Finding a target band gap among crystals that contain germanium

Among 10 crystals that contain germanium, we want one whose band gap is 5.883 eV, within 0.100 eV. The band gap comes from r2SCANh calculations in VASP, one crystal at a time. The crystal structures were relaxed beforehand with another method, PBE. For every candidate, the mean atomic mass is known in advance. Here it is.

| candidate | structure | mean atomic mass (u) |
|---|---|---|
| Si3GeO8 | P3 | 23.7 |
| ZrHf2GeO8 | Amm2 | 54.1 |
| Si2GeO6 | C222 | 25.0 |
| Ti2ZnGeO6 | R3 | 33.0 |
| ZnGeO3 | Ibam | 37.2 |
| Si7Ge | I-42m | 33.7 |
| SiGe3O8 | P3 | 31.2 |
| TiGeO3 | Amm2 | 33.7 |
| Si2GeO6 | C2 | 25.0 |
| Mg2TiGeO6 | R3 | 26.5 |

We use a trend from earlier results. In crystals that contain germanium, a higher mean atomic mass usually comes with a smaller band gap. For Si7Ge, the first candidate, the band gap is 1.174 eV. This is too low. So we pick a crystal with a lower mean atomic mass: Si2GeO6 (C222), with 25.0 u. It gives 5.916 eV. This matches the target of 5.883 eV. The search ends here.